**Density across crystals that contain zirconium**

The aim is a density of 3.992 g/cm³, within 0.100 g/cm³, among 13 crystals that contain zirconium. Each candidate gets its own MACE-MPA-0+D3(BJ) calculation in MACE. For guidance, the table gives the known mean atomic mass of every candidate.

| candidate | structure | mean atomic mass (u) |
|---|---|---|
| Zr3HfS8 | P-4m2 | 59.1 |
| BaZrO3 | cubic perovskite | 55.3 |
| ZrHf2SnO8 | I-42m | 57.9 |
| Ba4Zr3HfO12 | Im-3m | 59.7 |
| ZrHf4S10 | C2/m | 75.1 |
| ZrHfTi2S8 | Pmm2 | 51.8 |
| ZrTiS4 | P2_1/m | 44.6 |
| ZrHfTi2S8 | Pm | 51.8 |
| Zr2HfTiS8 | Amm2 | 55.4 |
| ZrTe5 | Cmcm | 121.5 |
| ZrHfSn2S8 | C2/m | 63.6 |
| ZrTi2Pb3O9 | Pm | 63.5 |
| ZrBrN | Pmmn | 61.7 |

For crystals that contain zirconium, past results show a higher mean atomic mass usually together with a higher density. Candidates are picked accordingly.

For Zr2HfTiS8, the first candidate, the calculated density is 4.150 g/cm³. The result lies above the target, so the search moves to a lower mean atomic mass. ZrHfTi2S8 (Pmm2), at 51.8 u, gives 4.022 g/cm³. Found it. This crystal meets the tolerance after two runs.